The task was to find a crystal with a band gap of 0.58 eV, within 0.10 eV, among 13 crystals of space group C2/m. Calculations used LDA in Elk, one crystal after another. The geometries came from an earlier relaxation with PBE+D3(BJ). We already had the mean atomic mass of all candidates. Here it is.

| candidate | mean atomic mass (u) |
|---|---|
| ZrSeS | 67.42 |
| Se | 78.97 |
| CdHgCl4 | 75.80 |
| VCl2 | 40.61 |
| GeSeS | 61.22 |
| MgCdCl4 | 46.42 |
| ZnCdCl4 | 53.27 |
| TaTe2 | 145.38 |
| InTe | 121.21 |
| Pt3Se4S2 | 107.25 |
| Te | 127.60 |
| SnSeS | 76.58 |
| InS | 73.44 |

Earlier results for crystals of space group C2/m showed a pattern. Those with a higher mean atomic mass mostly had a smaller band gap. This guided the choice.

A first calculation on MgCdCl4 gave a band gap of 3.59 eV. Too high. The next candidate needed a higher mean atomic mass. Te had 127.60 u and gave 0.00 eV. We drew a straight line through the last two results. It reached the target at a mean atomic mass of about 114.48 u. The closest remaining candidate was InTe (121.21 u). It gave 0.00 eV. The value fell short, so we moved to a lower mean atomic mass. Pt3Se4S2, at 107.25 u, gave 0.00 eV. Too low. The next candidate needed a lower mean atomic mass. SnSeS had 76.58 u and gave 0.55 eV. This crystal met the target of 0.58 eV. The search ended.